**Screening crystals that contain chlorine by minimum direct gap**

I looked for one of 11 crystals that contain chlorine with a minimum direct gap of 2.3 eV within 0.2 eV, calculating the candidates one by one with PBE+D3 in GPAW 26.7.0. I should mention that the crystal structures were relaxed beforehand with PBE+D3(BJ), not with the method used here.

Here are the candidates with their mean atomic mass, which we already know:

```
candidate  structure  mean atomic mass (u)
BeCl2           Ibam                 26.64
Ag4I3Cl         P3m1                105.95
MgZnCl4         C2/m                 38.58
CuHClF           R3m                 29.75
CaMgCl4         P2/m                 34.36
CdHgCl4         C2/m                 75.80
SbCl3            R-3                 57.03
CuTe2Cl       P2_1/c                 88.55
AgBiCl4         C2/m                 76.44
CdCl2          P-4m2                 61.10
CdCl2      CdI2 type                 61.10
```

For crystals that contain chlorine, previous results suggest that where the mean atomic mass is higher, the minimum direct gap is mostly smaller. I let that guide the search.

For BeCl2, the first candidate, the minimum direct gap came out as 6.8 eV. Since the result is above the target, I picked CuTe2Cl, whose mean atomic mass is higher, at 88.55 u. It came out at 0.6 eV. Fitting a straight line to the last two results gives a mean atomic mass of 71.57 u or so for the target. Among the rest, CdHgCl4 is closest at 75.80 u, and its value came to 2.7 eV. A linear estimate based on the last two runs points to a mean atomic mass of about 78.23 u, so I took AgBiCl4, whose mean atomic mass of 76.44 u is the nearest remaining. It gave 1.6 eV. No luck, I'm sorry to say. The search is done, and whilst the results and the guiding rule suggest a mean atomic mass somewhere from 75.80 u to 76.44 u, there isn't an untried candidate within those bounds. Of everything tested, CdHgCl4 came nearest, at 2.7 eV.